Question: what pressure gives SnSbCl (P3m1) a lattice parameter c of 5.41 Å, within 0.02 Å? Runs at several settings with LDA in CP2K 2026.2 answer it. Only the following settings can be run: 0, 2, 4 and 6 GPa.

At 6 GPa the result is 5.11 Å. The value so far is too low. Since pressure usually shortens the lattice parameters, the next setting should lie on the side that corrects this, so the next run uses 2 GPa. It gives 5.28 Å. The linear estimate from the last two runs is about -1.1 GPa. The nearest setting that can be used is 0 GPa. It gives 5.42 Å. Since this lies within the tolerance, the setting is accepted and the search ends.

The following table sets out each of these runs in the order in which it was made.

\begin{tabular}{lr}
\hline
pressure (GPa) & c (Å) \\
\hline
6 & 5.11 \\
2 & 5.28 \\
0 & 5.42 \\
\hline
\end{tabular}